The question addressed here is which of 11 crystals of space group C2/m that contain germanium has a mean nearest-neighbour distance of 2.470 Å, within 0.030 Å. The mean nearest-neighbour distance is calculated with PET-OMat-S in UPET 0.3.1 for one candidate at a time.

The table below lists the candidates together with their mean atomic mass, which is already known.

| candidate | mean atomic mass (u) |
|---|---|
| Li2GePbS4 | 53 |
| HfTiGe2O8 | 42 |
| Ge3Te2Se | 92 |
| W3Si4Ge2 | 90 |
| Ag2GePbS4 | 78 |
| Co2NiPtGe8 | 79 |
| SiGeC | 38 |
| TiSiGe | 50 |
| GeSiC2 | 31 |
| SiGeSn2 | 85 |
| Si2Ge | 43 |

For crystals of space group C2/m that contain germanium, earlier results indicate that a higher mean atomic mass mostly comes with a larger mean nearest-neighbour distance. This relation is used to direct the search.

Starting with Si2Ge, the calculation gives a mean nearest-neighbour distance of 2.381 Å.

The result lies below the target, so the next candidate should have a higher mean atomic mass. This is Li2GePbS4, whose mean atomic mass is 53 u, and it yields 2.490 Å.

The search therefore ends with this crystal, which matches the target of 2.470 Å after two runs.